Which of 11 crystals of four elements has a formation energy of -1.783 eV/atom, to within 0.090 eV/atom? We calculate the formation energy with PBEsol in VASP, one candidate at a time.

From earlier calculations, the candidates have these values of mean nearest-neighbour distance:

```json
[
  {"candidate": "Ba3SrNb2O9", "structure": "P-3m1", "mean nearest-neighbour distance (Å)": 2.1663},
  {"candidate": "K8TiPbO8", "structure": "P1", "mean nearest-neighbour distance (Å)": 2.2585},
  {"candidate": "Al2Mo4CO", "structure": "P-3m1", "mean nearest-neighbour distance (Å)": 2.3152},
  {"candidate": "HfVCoSi2", "structure": "I-4m2", "mean nearest-neighbour distance (Å)": 2.4249},
  {"candidate": "Mg6Te3Se2S", "structure": "Pm", "mean nearest-neighbour distance (Å)": 2.5861},
  {"candidate": "ZrHfPb2O6", "structure": "Imm2", "mean nearest-neighbour distance (Å)": 2.0958},
  {"candidate": "K2Na2H3Cl", "structure": "I4/mmm", "mean nearest-neighbour distance (Å)": 2.5739},
  {"candidate": "NbCoNiSi2", "structure": "I-4m2", "mean nearest-neighbour distance (Å)": 2.3298},
  {"candidate": "ZnCdSi2As4", "structure": "I-4", "mean nearest-neighbour distance (Å)": 2.4086},
  {"candidate": "NbSnPb2O6", "structure": "I4mm", "mean nearest-neighbour distance (Å)": 2.0705},
  {"candidate": "BaHfBi2O6", "structure": "R32", "mean nearest-neighbour distance (Å)": 2.1455}
]
```

Earlier results for crystals of four elements show that those with a larger mean nearest-neighbour distance mostly have a higher formation energy. This guides the choice of the next candidate. For the first candidate, NbCoNiSi2, the calculation gives -0.634 eV/atom. The result lies above the target. We therefore move to ZrHfPb2O6, with a smaller mean nearest-neighbour distance of 2.0958 Å, and obtain -2.613 eV/atom. The linear estimate from the last two results places the target near a mean nearest-neighbour distance of 2.1939 Å. The closest remaining candidate is Ba3SrNb2O9, at 2.1663 Å, which yields -3.001 eV/atom. This is a step in the wrong direction: Ba3SrNb2O9 departs from the target despite the rule of thumb. So the mean nearest-neighbour distance does not decide everything, and we carry on. To bring the value up, we pick Al2Mo4CO, whose mean nearest-neighbour distance of 2.3152 Å is larger. This yields -0.319 eV/atom. A linear estimate based on the last two results suggests a mean nearest-neighbour distance of about 2.2339 Å. We therefore calculate K8TiPbO8, whose mean nearest-neighbour distance of 2.2585 Å is the nearest remaining, and find -1.732 eV/atom. So this crystal is the answer, matching -1.783 eV/atom closely enough.